I wanted to find, among 14 crystals of space group Pnma, one with a mean nearest-neighbour distance of 2.360 Å give or take 0.050 Å. Each candidate was calculated in turn with MACE-MPA-0 in MACE.

The table below gives the known mean atomic mass of each candidate.

| candidate | mean atomic mass (u) |
|---|---|
| ZnIn2O4 | 51.29 |
| Sr2Sn | 97.98 |
| FeHO2 | 22.21 |
| TaFeP | 89.26 |
| Pd3P | 87.56 |
| CaLiN | 20.34 |
| ZnAl2O4 | 26.19 |
| NbIrSi | 104.40 |
| In2O3 | 55.53 |
| LaTeCl | 100.65 |
| WP | 107.41 |
| ZrAu4 | 175.82 |
| RhGe | 87.77 |
| Sc2PbS4 | 60.76 |

Earlier results for crystals of space group Pnma suggest that the mean nearest-neighbour distance is mostly larger when the mean atomic mass is higher. That guided my choice.

1. First I calculated NbIrSi and got 2.503 Å.
2. This is too high, so a crystal with a lower mean atomic mass is next: RhGe, with 87.77 u. It gives 2.492 Å.
3. With the value too high, the next candidate is Pd3P, with a lower mean atomic mass (87.56 u). It yields 2.330 Å.

So this crystal is the answer, after three runs.